Screening crystals of space group I4/mmm for a chosen maximum zone-centre phonon frequency without LO shift

Among 10 crystals of space group I4/mmm, I want the one whose maximum zone-centre phonon frequency without LO shift comes to 306.91 cm⁻¹ within 20.00 cm⁻¹. The maximum zone-centre phonon frequency without LO shift is calculated with revPBE in SIESTA, candidate by candidate. From earlier calculations I already have the mean nearest-neighbour distance of each candidate:

```
candidate  mean nearest-neighbour distance (Å)
BaAl4                                    2.880
TiH2                                     1.927
Al2Mo                                    2.705
LaAl4                                    2.768
ScAu2                                    2.906
ZnIr2B2                                  2.246
HfAu2                                    2.928
BaRu2Bi2                                 2.929
WSi2                                     2.624
Hf2Au                                    2.993
```

Earlier results for crystals of space group I4/mmm show that those with a larger mean nearest-neighbour distance mostly have a lower maximum zone-centre phonon frequency without LO shift. I use this to choose the next candidate.

First candidate: TiH2. Its maximum zone-centre phonon frequency without LO shift comes out as 1311.64 cm⁻¹.

That is above the target. I move to a larger mean nearest-neighbour distance and take ScAu2 (2.906 Å), which gives 183.26 cm⁻¹.

Linear estimate: a mean nearest-neighbour distance of about 2.799 Å. Among the remaining crystals LaAl4 comes closest at 2.768 Å. It gives 367.25 cm⁻¹.

Taking the last two results as a straight line, the target lies at a mean nearest-neighbour distance near 2.813 Å, so I calculate BaAl4 (2.880 Å) next: 326.83 cm⁻¹.

This is the crystal I was looking for, and the search ends after four runs.